### Ga5As4P (R3m): density against biaxial strain in the (0001) plane

Target: density of Ga5As4P (R3m) equal to 4.88 g/cm³ ± 0.01 g/cm³, varying the biaxial strain in the (0001) plane. Method: CHGNet 0.3.0, run in the chgnet package. Runs can be performed at -1, 0, +1 and +2 %, and at no other setting.

The search begins at 0 %, where the value obtained is 4.91 g/cm³. The current result is too high, and stretching a crystal usually lowers its density. The search therefore moves to +1 %. Result: 4.88 g/cm³. The result lies within the tolerance, so the search ends here.